For CaGa4O7 (C2/c), which share of Ga replaced by Al gives a volume per atom of 13.52 Å³? Within 0.07 Å³ is close enough. Calculations with PBE in CP2K will tell. Calculations can be run at 0, 25, 50, 87.5 and 100 %, and at no other setting.

A first calculation at 87.5 % gives 12.98 Å³. The result lies below the target, and one run gives no direction. So we also run at 100 %, which gives 12.80 Å³. Fit a straight line to the last two points. It meets the target at about 50 %. So the next run is at 50 %, the nearest setting, and gives 13.51 Å³. The result falls within the tolerance. No further runs are needed.